For B2CS (R3m), the mean nearest-neighbour distance depends on the pressure. This search finds the pressure that gives a mean nearest-neighbour distance of 1.6845 Å, within 0.0005 Å. The calculations are done with PET-OMat-S in UPET 0.3.1. Calculations are restricted to the settings 0, 1.5, 3 and 4.5 GPa.

The first run is at 0 GPa. It gives 1.6943 Å. The current value is too high. It is known that pressure usually brings the atoms closer together. The search therefore moves to 3 GPa, which gives 1.6876 Å.

The linear estimate through the two latest points is 4.4 GPa. Rounded to an available setting, this is 4.5 GPa. The calculation there gives 1.6843 Å. This meets the tolerance. The workflow ends the search.